Aim: among 11 crystals of space group I-42m, find one with a transverse speed of sound of 3.722 km/s, within 0.080 km/s. Candidates are calculated one by one with PET-MAD-S 1.6 in UPET.

Candidates and their mean nearest-neighbour distance from prior calculations:

```
candidate,mean nearest-neighbour distance (Å)
Mg2GaAgS4,2.361
LiMg2GaS4,2.349
Be2AlCuS4,2.169
NbV8MoSi6,2.452
Be2InCuS4,2.203
Be2GaCuS4,2.171
BeAg2PbS4,2.284
GaCd2CuS4,2.365
TiCu2HgTe4,2.624
BeAg2GeS4,2.255
Ba4H3Cl4F,2.844
```

Earlier results for crystals of space group I-42m show that a larger mean nearest-neighbour distance mostly goes with a lower transverse speed of sound. This guides the choice of the next candidate.

The first candidate, GaCd2CuS4, gives 2.192 km/s.

Since the value is below the target, Be2AlCuS4 follows, with its smaller mean nearest-neighbour distance of 2.169 Å. It gives 3.974 km/s.

The last two results, joined by a straight line, place the target near a mean nearest-neighbour distance of 2.197 Å. Of the remaining candidates, Be2InCuS4 (2.203 Å) is closest. Result 3.241 km/s.

Being below the target, this result points to a crystal with a smaller mean nearest-neighbour distance. Be2GaCuS4, whose mean nearest-neighbour distance is 2.171 Å, gives 3.682 km/s.

This crystal meets the target within tolerance, found after four runs. End of search.